Tuning the shortest interatomic distance of Zn (diamond) through the pressure

At which pressure does the shortest interatomic distance of Zn (diamond) come to 2.405 Å, within 0.010 Å? Calculations with PBE in the unnamed plane-wave code answer this. No values are stored for settings other than -2, -1, 0, 0.3, 0.7, 1.5, 3, 5, 7.5 and 10 GPa.

At 7.5 GPa, the starting run gives 2.376 Å. The value so far is too low. Since pressure usually brings the atoms closer together, the next run uses 0.3 GPa, which gives 2.513 Å. Drawing a straight line through the last two results puts the target near 5.98 GPa. The closest setting on offer, 5 GPa, gives 2.411 Å. This meets the target: at 5 GPa the value is 2.411 Å, close enough to 2.405 Å, after three runs in all.

Below is a record of each run described so far, listed in the order in which it was carried out.

```
pressure (GPa)  shortest distance (Å)
7.5                             2.376
0.3                             2.513
5                               2.411
```